Given 12 crystals that contain cadmium, we look for one whose band gap equals 1.855 eV within 0.070 eV, calculating candidates one by one with PBE in Quantum ESPRESSO 7.5. All structures had been relaxed with LDA before these calculations were made.

Each candidate's mean atomic mass, known in advance, is given below.

```
candidate    structure  mean atomic mass (u)
ZnCd3S4           P3m1                 66.36
ScCdS2Cl          P2/m                 51.39
AlCdS2Cl          P2/m                 47.79
MgZn4CdS6          R3m                 49.22
In2CdGeO6        P-6m2                 51.07
CdHgTeS            R3m                118.16
ZnCdTeSe          Pmm2                 96.09
Mg2CdHg2S5       I-4m2                 72.25
Sc2CdS4           Ama2                 47.22
MgCdS2            P3m1                 50.21
MgCdTe2           P3m1                 97.98
Mg2CdHg2Te5      I-4m2                120.02
```

The choice is guided by a trend seen in earlier results for crystals that contain cadmium: a higher mean atomic mass mostly comes with a smaller band gap.

1. A first calculation, for Mg2CdHg2S5, yields a band gap of 0.995 eV.
2. This is too low, so a crystal with a lower mean atomic mass is tried next: Sc2CdS4, whose mean atomic mass is 47.22 u. It gives 1.811 eV.

The condition is satisfied, and the search is complete after two runs.